The in-plane stress of Zn4Cd4Te7S (Cm) should come to 0.822 GPa, give or take 0.200 GPa. We vary the biaxial strain in the (100) plane and compute the in-plane stress with Stillinger-Weber in LAMMPS 22 Jul 2025. Calculations exist for -2, -1, +1 and +2 % and for no other settings.

First run: -2 %, giving -1.703 GPa. The current value is too low, and more stretching needs more tensile stress. We therefore try +1 % and get 0.814 GPa. The result meets the tolerance. We stop here.